At what share of Zn replaced by Ca does Hf4Zn3SnO12 (Im-3) have a mean nearest-neighbour distance of 2.1064 Å, within 0.0030 Å? Calculations with SevenNet-l3i5 in SevenNet answer this. Of all possible settings, only 0, 33.3, 66.7 and 100 % are covered by calculations.

A first calculation at 100 % returns 2.1695 Å.

Too high a value at the very first setting, which lies at one end of the range, leaves settings on one side only. Of these, 33.3 % is tried next and gives 2.1156 Å.

Moving further in the same direction, to 0 %, gives 2.1056 Å.

With that, the result lies within the tolerance, and the search stops after three runs.

For exactly 2.1064 Å, interpolating between runs gives a setting of about 2.7 %.